Screening films that contain oxygen by electron affinity

The search covers 13 films that contain oxygen. The goal is an electron affinity of 6.073 eV within 0.100 eV, calculated for each candidate in turn with r2SCAN+D3(BJ) in the unnamed plane-wave code. You start from structures that were already relaxed with r2SCAN. We start from known values. The next table gives the band gap of each candidate from earlier work.

| candidate | crystal structure | film | band gap (eV) |
|---|---|---|---|
| SrBiIO2(100) | Cmcm | 5.9 Å | 3.14 |
| Zn2CuAs2O8(001) | P-1 | 12.6 Å | 1.67 |
| CdSnO3(11-20) | R-3 | 8.2 Å | 1.71 |
| LuGaO3(11-20) | R3c | 5.4 Å | 3.23 |
| ZrTiO4(110) | C2/m | 11.0 Å | 3.69 |
| Sr2HfSiO6(110) | Fm-3m | 10.9 Å | 1.75 |
| KSbO3(10-11) | R-3 | 9.1 Å | 3.18 |
| Nb2Cu3O8(001) | P-1 | 5.8 Å | 0.50 |
| Sr2GaSbO6(100) | I4/m | 11.0 Å | 1.59 |
| Al2Ga2GeO8(001) | C2/m | 22.9 Å | 2.19 |
| Ga2O3(001) | C2/m | 5.6 Å | 2.05 |
| SrBiClO2(100) | Cmcm | 8.5 Å | 2.05 |
| NbAlO4(010) | Pbcn | 11.3 Å | 3.18 |

Past results for films that contain oxygen guide the search. In these crystals a larger band gap mostly means a smaller electron affinity.

The first candidate is NbAlO4(010), and its electron affinity comes out as 3.915 eV.

Since the value falls short of the target, Sr2GaSbO6(100) comes next, with a smaller band gap of 1.59 eV. It gives 4.660 eV.

The value is too low. Next is Nb2Cu3O8(001), whose band gap of 0.50 eV is smaller, and the result is 6.113 eV.

That matches the target of 6.073 eV, and the search ends after three runs.